The target is a density of 4.85 g/cm³ for Ga2SeS (P-6m2). A deviation of up to 0.02 g/cm³ is acceptable. We change the pressure and calculate with LDA in the unnamed plane-wave code. Only the following settings can be chosen for a run: 0, 1, 2 and 3 GPa.

At 0 GPa, the first calculation yields 4.72 g/cm³. The current value is too low. Here the physics helps, since pressure raises the density. The next setting is therefore 1 GPa. It gives 4.86 g/cm³. That is what we wanted. The target of 4.85 g/cm³ is reached within the tolerance, and the search ends after two runs. If we interpolate between the runs, we can go one step further. Exactly 4.85 g/cm³ would be reached near 0.93 GPa.